**Finding a crystal with a chosen ionisation energy among films that contain gallium**

Out of 13 films that contain gallium, the goal is one with an ionisation energy of 6.39 eV, within 0.10 eV. Candidates are calculated one after another with LDA in GPAW. Before these calculations, the structures had been relaxed with a different method, PBEsol. From earlier calculations we already know the band gap of each candidate:

| candidate | crystal structure | film | band gap (eV) |
|---|---|---|---|
| AlGaO3(100) | C2/m | 5.9 Å | 3.06 |
| GaCuSe2(110) | I-42d | 5.9 Å | 0.65 |
| AlGaAsN(11-20) | P3m1 | 3.6 Å | 2.20 |
| AlGaPN(11-20) | P3m1 | 5.3 Å | 0.95 |
| GaIn2Sb3(11-20) | P3m1 | 9.0 Å | 0.66 |
| LiGaO2(001) | P4_12_12 | 4.8 Å | 2.54 |
| Al2GaAs3(11-20) | P3m1 | 8.0 Å | 1.05 |
| GaNO4(100) | I-4 | 9.1 Å | 3.07 |
| AgGaS2(110) | I-42d | 16.0 Å | 1.34 |
| Ga2In2Sb3P(11-20) | – | 9 Å, P at the surface | 1.05 |
| GaIn3N4(10-10) | – | 12 Å, Ga at the surface | 0.41 |
| GaInP2(11-20) | R3m | 4.0 Å | 0.56 |
| GaP(10-10) | wurtzite | 13.3 Å | 1.28 |

A rule of thumb from earlier work on films that contain gallium: where the band gap is larger, the ionisation energy is mostly higher. This guides the choice here.

For AgGaS2(110), the first one tried, the ionisation energy is 6.08 eV. The result is below the target, so I moved to a crystal with a larger band gap, namely AlGaAsN(11-20) (2.20 eV). That gives 5.69 eV. With AlGaAsN(11-20) the value went the wrong way, which shows that the band gap is not the only factor. We are below the target, so I chose AlGaO3(100), which has a larger band gap (3.06 eV). The calculation gives 7.60 eV. The linear estimate through the last two runs is a band gap near 2.52 eV. The best match left is LiGaO2(001), with 2.54 eV, giving 6.34 eV. The answer is LiGaO2(001), with 6.34 eV, found after four runs.